Setting the density of LaAlO3 (cubic perovskite) by way of the strain along [110] under uniaxial stress

The question is at what strain along [110] under uniaxial stress the density of LaAlO3 (cubic perovskite) equals 6.301 g/cm³, give or take 0.010 g/cm³. Each run is a MACE-MPA-0 calculation in MACE 0.3.16. The available settings are -3, -1.5, 0, +1.5 and +3 %, and no others.

The search begins at 0 %, with a result of 6.399 g/cm³. The value so far is too high. Since stretching a crystal usually lowers its density, the next setting to try is +1.5 %. It gives 6.347 g/cm³. Drawing a straight line through the last two results gives roughly +2.8 %. The nearest setting we can use is +3 %, and it gives 6.295 g/cm³. That meets the target. At +3 %, the value is 6.295 g/cm³, and the search took three runs.